Using VASP 6.6.1 and PBE, we sought the share of Hf replaced by Sn at which the band gap of ZrHf3O8 (I-42m) comes to 4.39 eV, with a tolerance of 0.10 eV. The possible settings are 0, 33.3, 66.7 and 100 %, and no others.

The run at 66.7 % comes first and gives 2.96 eV. The value is too low. With only one point, the direction is unclear, so we try 100 %, which gives 1.67 eV. A straight line through the last two runs reaches the target near 30 %. The nearest available setting, 33.3 %, gives 3.59 eV. From a straight line through the last two runs, the estimate is 6 %. The run at 0 %, nearest to it, gives 4.44 eV. That matches 4.39 eV within tolerance, so the search stops here, after four runs.